Screening crystals of space group Cm for a chosen value of the volume per atom

Which of 10 crystals of space group Cm has a volume per atom of 32.964 Å³, within 0.900 Å³, is settled here by calculating the candidates one after another with PBEsol in VASP 6.6.1.

Listed below is the mean atomic mass of each candidate, which is already known.

\begin{tabular}{lr}
\hline
candidate & mean atomic mass (u) \\
\hline
Al5CoIr & 55.15 \\
Al2Ga3BN6 & 29.83 \\
CrW2MoC4 & 70.46 \\
Zr2HfMoC4 & 63.12 \\
GaIn3Bi2Sb2 & 134.46 \\
Al2In3As3P2 & 68.51 \\
Mg2ZnAl3Sb3Te3 & 78.58 \\
Mg4ZnCdTe6 & 86.72 \\
Hf2NbVN4 & 69.61 \\
Al2In4PN5 & 51.19 \\
\hline
\end{tabular}

As earlier results for crystals of space group Cm show, those with a higher mean atomic mass tend to have a larger volume per atom, which serves as a guide in choosing candidates. For CrW2MoC4, the first candidate, the volume per atom comes out as 9.785 Å³. Next comes GaIn3Bi2Sb2, chosen for its higher mean atomic mass of 134.46 u because the last result was too low, and it yields 34.617 Å³. With the value too high, Mg4ZnCdTe6 follows, having a lower mean atomic mass of 86.72 u. It gives 32.610 Å³. Since the result is close enough to the target of 32.964 Å³, this is the crystal sought, found after three runs.